At which strain along [0001] under uniaxial stress does NaS (P6_3/mmc) have a transverse strain of 0.109 %, to within 0.020 %? We address this with CHGNet 0.3.0 calculations in the chgnet package. Runs were possible only at the settings -1, -0.5, +0.5 and +1 %.

We begin at +0.5 %. The result is -0.123 %.

The result so far is too low. It is known that a crystal that is stretched in one direction usually shrinks across it. The next run therefore uses -0.5 %. It gives 0.099 %.

The result falls within the tolerance. In total, the search took two runs.